Calculations with MACE-MPA-0 in MACE 0.3.16 locate the strain along [100] under uniaxial stress that brings the uniaxial stress of Ba2ScTaO6 (Pmm2) to -8.4 GPa, within 0.7 GPa. The runs are restricted to -3, -1.5, +1.5 and +3 %.

At +1.5 % the result is 3.4 GPa.

It is known that more stretching needs more tensile stress. As the value obtained so far is too high, -3 % is chosen next and yields -8.1 GPa.

The result matches the target of -8.4 GPa within the tolerance, so the search ends after two runs.